Uniaxial stress of K2GeF6 (P-3m1) as a function of strain along [0001] under uniaxial stress

The aim was to find the strain along [0001] under uniaxial stress that brings the uniaxial stress of K2GeF6 (P-3m1) to 0.445 GPa, within 0.050 GPa. I calculated it with MACE-MPA-0+D3(BJ) in MACE. My runs can be set up at -1, -0.5, +0.5 and +1 % and nowhere else.

At -0.5 %, the first run gives -0.250 GPa. So far the value is too low. Since more stretching needs more tensile stress, I moved to +0.5 %, which gives 0.225 GPa. The linear estimate from the last two runs is about +0.96 %. I used +1 %, the nearest setting available, and it gives 0.425 GPa. I accepted this value, since it lies within the tolerance, and made no further runs.